At which biaxial strain in the (0001) plane does the in-plane stress of Ga4SeS3 (P3m1) come to -1.8 GPa, within 0.2 GPa? This is determined by calculations with PBE+D3(BJ) in VASP. Runs can only be made at the following settings: -1.6, -0.8, +0.8 and +1.6 %.

Starting at -0.8 %, the result is -1.1 GPa. The result so far is too high, and more stretching needs more tensile stress. On that basis the search continues with -1.6 %, which returns -2.3 GPa. Between -1.6 % and -0.8 % there is no further setting to try, and the target of -1.8 GPa sits between their results without either being close enough. The nearest value is -2.3 GPa, from -1.6 %. Interpolation between the two points puts the target at about -1.27 %.